# Tuning the lattice parameter c of MgSiO3 (R-3) through the pressure

This search seeks the pressure for which the lattice parameter c of MgSiO3 (R-3) equals 13.496 Å within 0.020 Å. All runs are PBE calculations in Quantum ESPRESSO 7.5. Only the settings 0, 3, 6, 9 and 12 GPa are available for calculation.

At 0 GPa, the first run yields 13.725 Å. The last result was too high. The relevant physical fact is that pressure usually shortens the lattice parameters. Accordingly, 6 GPa was chosen next. This run gave 13.547 Å.

Drawing a straight line through the last two runs gives about 7.7 GPa. At 9 GPa, the nearest available setting, the result is 13.468 Å. The settings 6 GPa and 9 GPa are neighbours among those available. The target of 13.496 Å lies between their results. Neither result is within the tolerance. The closer one comes from 9 GPa, with 13.468 Å. A straight line between the two results reaches the target at about 7.9 GPa.